Search over biaxial strain in the (0001) plane for a target maximum zone-centre phonon frequency without LO shift in InSbTeSe2 (R3m)

This section describes a search for the biaxial strain in the (0001) plane that brings the maximum zone-centre phonon frequency without LO shift of InSbTeSe2 (R3m) to 206.3 cm⁻¹, within a tolerance of 1.0 cm⁻¹. All runs used MACE-MPA-0+D3(BJ) in MACE. Runs could be performed only at -2, -1, 0, +1 and +2 %.

Starting at +2 %, we obtain 185.0 cm⁻¹. Because the first run was made at an extreme setting and its value came out too low, the search can move in one direction only. With 0 %, the result is 196.2 cm⁻¹. The linear estimate based on the last two runs is about -1.8 %. At -2 %, the nearest setting available, the result is 206.4 cm⁻¹. With this, the target of 206.3 cm⁻¹ is met within the tolerance, and the search is finished after three runs.